**Selecting one of the films that contain indium by its surface energy**

The search looks among 12 films that contain indium for one with a surface energy of 0.33 J/m², within 0.07 J/m². Each candidate is calculated in turn with PET-OMAD-S in UPET.

The following table shows the mean nearest-neighbour distance for each candidate, taken from earlier calculations.

```
candidate	crystal structure	film	mean nearest-neighbour distance (Å)
In2PN(11-20)	R3m	5.7 Å	2.211
GaInP2(110)	Pmn2_1	7.1 Å	2.420
Ti2InC(11-20)	P6_3/mmc	7.8 Å	2.269
Ti3In(0001)	P6_3/mmc	9.5 Å	2.791
TaInSe2(11-20)	P-6m2	8.5 Å	2.628
AlGaInAs3(100)	Imm2	8.2 Å	2.479
GaInS3(001)	C2/m	21.0 Å	2.341
AlGaInN3(100)	C2/m	15.0 Å	2.036
InSb(110)	zinc blende	11.7 Å	2.811
Al2GaInSb2P2(010)	Cm	6.2 Å	2.453
InB2Sb3(100)	Imm2	3.9 Å	2.306
InCd3(010)	Immm	11.1 Å	2.937
```

Earlier results for films that contain indium suggest a rule. A larger mean nearest-neighbour distance mostly comes with a lower surface energy. Candidates were chosen with this in mind. The first calculation, for AlGaInN3(100), gives 2.06 J/m². This is too high. A crystal with a larger mean nearest-neighbour distance is next. This is Ti3In(0001), with a mean nearest-neighbour distance of 2.791 Å. It gives 1.70 J/m². The result is above the target. So the next candidate has a larger mean nearest-neighbour distance: InCd3(010), at 2.937 Å. It gives 0.36 J/m². The crystal meets the condition. The search took three runs.